## Finding the strain along [100] under uniaxial stress at which SiO2 (rutile) reaches a target band gap

Target: a band gap of 5.73 eV for SiO2 (rutile), within 0.01 eV. Setting to vary: strain along [100] under uniaxial stress. Each value is calculated with PBEsol+D3 in GPAW. The crystal structures were relaxed beforehand with r2SCAN. Only -3, -2, -1 and 0 % can be used as settings.

We start at 0 %. The result is 5.53 eV.

As the first run was made at an end of the range and fell short, there is just one direction left to explore. Trying -2 % gives 5.66 eV.

The last two runs define a straight line. It meets the target at roughly -3.1 %. At -3 %, the nearest setting, we get 5.74 eV.

Close enough. The search stops after three runs.